At which biaxial strain in the (0001) plane does the density of Si9Ge2C (P3m1) come to 3.034 g/cm³, within 0.006 g/cm³? This is determined here by calculations with PBEsol, carried out in GPAW. Only the settings -0.8, 0, +0.8 and +1.6 % were available for the runs.

Starting from +1.6 %, the first result is 2.916 g/cm³.

At this point the result is too low. It is known that stretching a crystal usually lowers its density. This points the search toward 0 %, where the value is 2.993 g/cm³.

A linear estimate from the last two results places the target near -0.85 %, so the next run is at -0.8 %, the closest available setting. It yields 3.032 g/cm³.

This is within the tolerance of the target, so the search ends here.

Each run mentioned above appears in the table that follows, in the order in which it was performed.

```
strain (%),density (g/cm³)
1.6,2.916
0,2.993
-0.8,3.032
```